Using PET-OMat-S in UPET, we calculate the volume per atom of 14 crystals of space group Amm2 one by one until a value of 14.683 Å³, within 0.500 Å³, turns up.

Below, each candidate appears with its mean atomic mass, which is already known.

| candidate | mean atomic mass (u) |
|---|---|
| Zn4AlGa7 | 65 |
| KScPb2O6 | 59 |
| FeCo2NiB4 | 34 |
| Nb2Co3Mo3 | 81 |
| NiCu2Sn | 76 |
| Ni2Pd4Si3 | 70 |
| GaIn3AsN3 | 66 |
| Zr3Ta3Pb4 | 165 |
| Zr2NiPt | 109 |
| KHf2AsO6 | 57 |
| Zr3RuW2Si3 | 92 |
| TaNbB2 | 74 |
| Al3GaSb4 | 80 |
| TiCrMo2B4 | 42 |

Earlier results for crystals of space group Amm2 point to a trend. A higher mean atomic mass mostly comes with a larger volume per atom, so we pick candidates accordingly.

1. The calculation for FeCo2NiB4, our first candidate, gives a volume per atom of 7.866 Å³.
2. That's too low, so next is a crystal with a higher mean atomic mass: TaNbB2, at 74 u. It gives 11.463 Å³.
3. A straight line through the last two results puts the target at a mean atomic mass of about 110 u. Of the remaining candidates, Zr2NiPt comes closest, with 109 u, and gives 18.141 Å³.
4. From the last two results, a linear estimate places the target at a mean atomic mass of about 91 u. Among the candidates left, Zr3RuW2Si3 with 92 u is nearest. It gives 16.574 Å³.
5. The value is above the target. A lower mean atomic mass is therefore sought, and Nb2Co3Mo3 (81 u) is calculated next, giving 14.574 Å³.

This is the crystal we were looking for, so the search ends here.